For Si3Sn (P3m1), the density depends on the share of Sn replaced by C. The aim is to find the setting that gives 3.539 g/cm³ within a tolerance of 0.030 g/cm³, and PBEsol calculations in GPAW 26.7.0 are used for this. Calculations can be carried out at the following settings only: 0, 25, 50, 75 and 100 %.

The first run, at 50 %, gives 3.383 g/cm³. As the result lies too low and one run gives no direction, a second calculation is carried out at 0 %. It yields 3.619 g/cm³. From a linear estimate based on the last two results, the target should be reached near 17 %. The run is therefore made at 25 %, the closest setting available, and 3.544 g/cm³ is obtained. The result agrees with the target within the tolerance, so the search is stopped after three runs.